Setting biaxial strain in the (0001) plane so that Zr4Ge3Sn (P3m1) has the wanted volume per atom

PBEsol calculations in Quantum ESPRESSO are used to find the biaxial strain in the (0001) plane at which Zr4Ge3Sn (P3m1) has a volume per atom of 21.081 Å³, to within 0.040 Å³. The available settings are -1.2, 0, +1.2 and +2.4 %, and no runs can be made at other values.

The first run, at +2.4 %, gives 21.928 Å³. The value so far is too high. Since stretching a crystal usually gives it more volume, the next setting is +1.2 %, which gives 21.608 Å³. From a linear estimate, the target lies at about -0.8 %. Running the nearest setting, -1.2 %: 21.108 Å³. That is near enough to 21.081 Å³, so the search ends after three runs.